Using PBE in Quantum ESPRESSO, I searched for the biaxial strain in the (001) plane that brings the density of CaTiO3 (I4/mcm) to 3.833 g/cm³, within 0.010 g/cm³. Runs can be done at -2, -1, 0, +1 and +2 % and at no other setting.

At 0 %, the first run gave 3.942 g/cm³.

At this point the result was too high. It is known that stretching a crystal usually lowers its density, and that told me which side to search on. The next setting was +2 %, with a result of 3.834 g/cm³. Since this lies within the tolerance, no further runs were needed. The search took two runs in total.